**Finding the share of Se replaced by S that gives Sn3PbSe4 (Pm-3m) the wanted mean nearest-neighbour distance**

We want to find the share of Se replaced by S that brings the mean nearest-neighbour distance of Sn3PbSe4 (Pm-3m) to 2.953 Å, within 0.005 Å. The mean nearest-neighbour distance is calculated with r2SCAN, using the unnamed plane-wave code. Runs are possible at 0, 25, 50, 75 and 100 % and at no other setting.

The search begins at 25 %. The result is 3.001 Å. The value is too high, and a single run does not indicate the direction. A second run at 75 % therefore follows, and it gives 2.952 Å. With this result inside the tolerance, the search for 2.953 Å is complete after two runs. Interpolation between the runs puts the exact value of 2.953 Å at about 74.0 %.